## Finding a wanted bulk modulus among crystals of space group P3m1 that contain nitrogen

Here the question is which of 12 crystals of space group P3m1 that contain nitrogen has a bulk modulus of 157.3 GPa, within 10.0 GPa. To answer it, I calculate the bulk modulus with MACE-MPA-0 in MACE, one crystal at a time. The table shows the volume per atom of the candidates, taken from earlier calculations.

```
candidate	volume per atom (Å³)
AlGa2BAs2N2	14.90
Al2Ga4As5N	21.60
Ta3Nb5N8	10.91
VWCN	9.61
Sc2Al3InN6	12.73
ZrTiWN3	10.74
ZrTaNb2N4	11.11
Al3Ga3As4N2	18.95
Ti2CrCN2	9.10
ScAl2GaN4	11.80
YScGaN3	11.89
TiNb4CN4	10.86
```

Among crystals of space group P3m1 that contain nitrogen, a larger volume per atom mostly goes with a lower bulk modulus, as earlier results show. This tells me which candidate to try.

My first calculation is for TiNb4CN4, and it gives 331.5 GPa. The result lies above the target. Next I take AlGa2BAs2N2, with a larger volume per atom of 14.90 Å³, and obtain 87.0 GPa. The linear estimate from the last two results is a volume per atom of about 13.74 Å³. Among the remaining crystals, Sc2Al3InN6 with 12.73 Å³ is nearest, and its result is 156.3 GPa. So this is the crystal the search was after, and I stop here.